Which of 11 films that contain lithium has an electron affinity of 1.9 eV, within 0.1 eV? This is answered by calculating the electron affinity of one candidate at a time, with LDA in GPAW 26.7.0. The following table collects the band gap of the candidates, as found in earlier calculations.

```
candidate        crystal structure                     film  band gap (eV)
LiBr(001)                rock salt                   10.8 Å            4.9
Li2LuCl5(100)                 I4/m                   12.1 Å            3.2
LiSbSe2(010)                    Cm                    8.4 Å            0.2
LiBSe2(11-20)                 P3m1                    5.3 Å            1.0
LiAgS(100)                    Cmcm                    6.8 Å            2.0
SrLiSb(010)                   Pnma                    4.7 Å            0.7
LiZrSiP(100)                P4/nmm                    3.5 Å            0.4
LiBeAs(001)                 P4/nmm                   12.1 Å            1.1
LiCl(110)                rock salt                   12.6 Å            5.0
Li2Bi2Se3S(100)               Imm2                   11.2 Å            0.7
CsLiGeCl6(111)                   –  11 Å, Li at the surface            1.7
```

Among films that contain lithium, earlier results suggest that the electron affinity mostly falls as the band gap rises. The search uses this to choose the next candidate.

1. For the first candidate, Li2Bi2Se3S(100), the calculation gives 4.3 eV.
2. The last result is too high, so a crystal with a larger band gap is next: Li2LuCl5(100), whose band gap is 3.2 eV. It gives 4.2 eV.
3. Too high, so the next choice is LiCl(110), whose band gap is larger (5.0 eV). The result is 1.7 eV.
4. Drawing a straight line through the last two points gives a band gap of roughly 4.9 eV for the target, and the nearest remaining candidate, LiBr(001) (4.9 eV), yields 1.8 eV.

This crystal fits the search, and no further candidates are needed.